Biaxial strain in the (0001) plane as a means of setting the minimum direct gap of HfSi2GeO8 (P3)

Using GPAW 26.7.0 and HSE06@PBE, a series of runs was performed on HfSi2GeO8 (P3) to locate the biaxial strain in the (0001) plane at which its minimum direct gap equals 6.42 eV within 0.01 eV. All calculations start from structures relaxed with r2SCAN. The available settings are limited to -1.6, -0.8, 0, +0.8 and +1.6 %.

At -0.8 %, the initial calculation yields 6.49 eV.

As the value exceeds the target and the direction is not yet known, the next run is placed at -1.6 %. It gives 6.51 eV.

A linear estimate from the last two results places the target near +2.00 %, so the next run is made at +1.6 %, yielding 6.42 eV.

As this lies within the tolerance around the target value, 6.42 eV, the search stops here after three runs.